Goal: a substitution energy of −1.384 eV, within 0.100 eV, among 9 magnesium-doped crystals. One candidate per run, calculated with r2SCAN+rVV10 in the unnamed code. The change in volume per atom of every candidate is known from earlier calculations and is listed below.

```
candidate    crystal structure                      defect  change in volume (%)
As2Te3                    C2/m  Mg-doped, cell of 30 atoms                 −0.64
LiNiCu2                 P4/mmm  Mg-doped, cell of 32 atoms                  1.45
MnNiF6                     R-3  Mg-doped, cell of 32 atoms                  0.96
MnAl2FeRh4              P4/mmm  Mg-doped, cell of 32 atoms                  0.13
Hf3N4                    I-43d  Mg-doped, cell of 56 atoms                 −0.09
Al4Ga2Sb5As               P3m1  Mg-doped, cell of 48 atoms                  0.45
PbS                  rock salt  Mg-doped, cell of 32 atoms                 −1.89
CsLiMoO4                 F-43m  Mg-doped, cell of 28 atoms                  2.46
Bi4Sb2Te8S                C2/m  Mg-doped, cell of 30 atoms                 −2.20
```

Within magnesium-doped crystals, candidates with a larger change in volume per atom have mostly shown a higher substitution energy in earlier results, which directs the selection.

1. First, Mg-doped Al4Ga2Sb5As is calculated. Its substitution energy is 0.426 eV.
2. Since the value is too high, the next candidate is Mg-doped As2Te3, whose change in volume per atom is smaller (−0.64 %). Result: −1.424 eV.

This crystal is the match, found after two runs.